**A search among crystals of three elements for a specified formation energy**

This brief records a search among 10 crystals of three elements for a formation energy of -1.4600 eV/atom (tolerance 0.0700 eV/atom). Each candidate is calculated in turn with SIESTA at the LDA level.

Each candidate is listed below together with its known mean atomic mass.

```
candidate  structure  mean atomic mass (u)
GaBP2          P-4m2                  35.6
TiSnSe4         P3m1                  80.4
MgZn3O4         Amm2                  35.6
CaPdO2        P4/mmm                  44.6
Nb6AlBi         Pm-3                  99.2
In2SeS          C2/m                  85.2
GeSnO2        P4/nmm                  55.8
Na3Li5O4       P-43m                  14.0
Zn4NiCu3      I4/mmm                  63.9
CaPb2Bi2       P-3m1                 174.5
```

In earlier results for crystals of three elements, the mean atomic mass and the formation energy mostly rise together, so that a higher mean atomic mass tends to accompany a higher formation energy. This informs the choice of candidate.

The first candidate is CaPdO2, with a formation energy of -2.0437 eV/atom. The last value being too low, TiSnSe4 follows, with a higher mean atomic mass of 80.4 u. It returns -0.7274 eV/atom. The straight line through the two most recent results reaches the target near a mean atomic mass of 60.5 u. Zn4NiCu3, with 63.9 u, is the closest candidate left. Its result is -0.1665 eV/atom. Against expectation, Zn4NiCu3 gives a value further from the target. Mean atomic mass evidently does not decide the outcome alone, and the search proceeds. Since the value exceeds the target, the next candidate has a lower mean atomic mass. This is GeSnO2 (55.8 u), which yields -1.4290 eV/atom. This is the crystal that was sought, and the search ends here.